Among 8 crystals that contain sulfur, which one has an effective hole mass of 0.774 mₑ, to within 0.020 mₑ? Candidates are calculated one after the other with PBEsol+D3(BJ) in SIESTA 5.4.2. Prior to these calculations, all structures were relaxed with r2SCAN+D3(BJ).

The table below lists the previously calculated band gap for each of the candidates.

| candidate | band gap (eV) |
|---|---|
| Ga7InSe7S (P3m1) | 0.9 |
| Ga4SeS3 (Cm) | 1.4 |
| In4Se3S (Pm) | 0.4 |
| GaIn3Se2S2 (R3m) | 0.5 |
| Al4TeSe2S (P3m1) | 0.7 |
| Hg3AsSe3SI (P6_3mc) | 1.4 |
| GaInS3 (Cmc2_1) | 1.7 |
| Ga4TeSe2S (P3m1) | 0.5 |

Earlier results for crystals that contain sulfur show that those with a larger band gap mostly have a larger effective hole mass. This relation is used to guide the choice of candidates.

The first candidate is Al4TeSe2S, whose effective hole mass comes out as 0.306 mₑ.

The value lies below the target. The search therefore moves to Ga4SeS3, whose band gap of 1.4 eV is larger, and obtains 0.372 mₑ.

This is too low, so a crystal with a larger band gap is chosen next: GaInS3, with a band gap of 1.7 eV. It gives 0.775 mₑ.

This is the crystal that was sought, and the search concludes here.